### Finding the pressure that gives TaSO (Cmmm) a chosen volume per atom

The task: find the pressure at which TaSO (Cmmm) has a volume per atom of 15.082 Å³, give or take 0.030 Å³. Calculations with PET-OMat-S, run in UPET 0.3.1, will answer it. For this question, the allowed settings are 0, 2, 4, 6 and 8 GPa. A run at any other setting is not possible.

Starting at 2 GPa, the result is 15.389 Å³. So far the value is too high. Since pressure lowers the volume per atom, the next setting should lie on the side this points to, so we try 4 GPa. It gives 15.224 Å³. A straight line through the last two runs reaches the target at about 5.7 GPa. The nearest available setting is 6 GPa, which gives 15.068 Å³. That is within the tolerance of the target, so the search is finished.